# Searching sheets that contain selenium for a wanted minimum direct gap

We search 9 sheets that contain selenium for one whose minimum direct gap equals 0.88 eV within 0.04 eV. Each candidate in turn gets a calculation with PBE+D3(BJ) in GPAW. Earlier calculations give the mean nearest-neighbour distance of each candidate, as the following table lists.

```
candidate                             form  mean nearest-neighbour distance (Å)
Ga2SeS        turned 180°, S over a hollow                                2.420
In2Sb2Te3Se3                      2 layers                                2.817
MoSeS                             4 layers                                2.445
ZrTeSe                            3 layers                                2.747
PtSeS                   parallel, S over S                                2.448
InSbSe3                       single layer                                2.766
NbSe2Br2                      single layer                                2.544
HfSnSe4                           2 layers                                2.687
In6Te2Se3S                    single layer                                2.660
```

Earlier results for sheets that contain selenium show that those with a larger mean nearest-neighbour distance mostly have a smaller minimum direct gap, and this guides the choice of the next candidate.

1. The search starts with Ga2SeS, whose minimum direct gap comes out as 1.69 eV.
2. Since the value is too high, we choose HfSnSe4, with a larger mean nearest-neighbour distance of 2.687 Å. The calculation gives 0.90 eV.

The crystal thus fulfils the condition, and the search ends after two runs.